Which of 9 crystals of space group R3 has an elastic constant C11 of 189 GPa, within 8 GPa? The elastic constant C11 is calculated with SevenNet-0 in SevenNet 0.13.0, one candidate at a time. For each candidate, the table lists the mean nearest-neighbour distance obtained in earlier calculations.

\begin{tabular}{lr}
\hline
candidate & mean nearest-neighbour distance (Å) \\
\hline
TaNbAg2O6 & 2.0393 \\
ZnSnBi2O6 & 2.1155 \\
Sc3AlO6 & 1.9927 \\
GaInBi2O6 & 2.1247 \\
Si4GeSn3 & 2.5151 \\
ScAlSnPbO6 & 2.0457 \\
ZrTiMn2O6 & 2.0318 \\
KLiNb2O6 & 2.0017 \\
MgHfCdGeO6 & 1.9882 \\
\hline
\end{tabular}

For crystals of space group R3, earlier results suggest that a larger mean nearest-neighbour distance usually comes with a lower elastic constant C11, so the choice follows that trend.

The first candidate is ZrTiMn2O6. Its elastic constant C11 comes out as 214 GPa. The result is above the target. The next candidate should have a larger mean nearest-neighbour distance, and ScAlSnPbO6 (mean nearest-neighbour distance 2.0457 Å) gives 247 GPa. The result for ScAlSnPbO6 does not follow the rule of thumb, since it is further from the target. The mean nearest-neighbour distance is only part of the picture, and the search goes on. Since the value exceeds the target, we turn to a crystal with a larger mean nearest-neighbour distance, GaInBi2O6 (2.1247 Å). Its result is 185 GPa. With a result this close to 189 GPa, this crystal is the one looked for, and the search is complete.